Calculations with CHGNet 0.3.0 in the chgnet package are used to find the pressure at which the change in volume per atom of Ti2InC (P6_3/mmc) comes to −8.1 %, within 0.3 %. For this question the available settings are 3, 6, 9 and 12 GPa. No other values can be computed.

Starting at 9 GPa, the calculation gives −6.6 %.
This lies above the target. To see which way the value moves, a second run is made at 12 GPa, which gives −8.3 %.
Since this falls within the tolerance, the search is complete after two runs.
Interpolated between the runs, the setting that gives exactly −8.1 % is close to 11.65 GPa.